Volume per atom of SrTe (rock salt) as a function of biaxial strain in the (110) plane

The question addressed here is which biaxial strain in the (110) plane gives SrTe (rock salt) a volume per atom of 35.9 Å³, with a tolerance of 0.1 Å³. The answer is obtained from PBEsol calculations in GPAW 26.7.0. The set of admissible settings is restricted to -1.2, 0, +1.2 and +2.4 %.

The first run, at 0 %, gives 36.1 Å³. With the value too high, the relation that stretching a crystal usually gives it more volume determines the side on which to continue. The run at -1.2 % returns 35.5 Å³. For the neighbouring settings -1.2 % and 0 %, the calculated values enclose the target of 35.9 Å³. Neither is within the tolerance, so the search closes without a result. The closest value, 36.1 Å³, belongs to 0 %, and a linear estimate places the target near -0.4 %.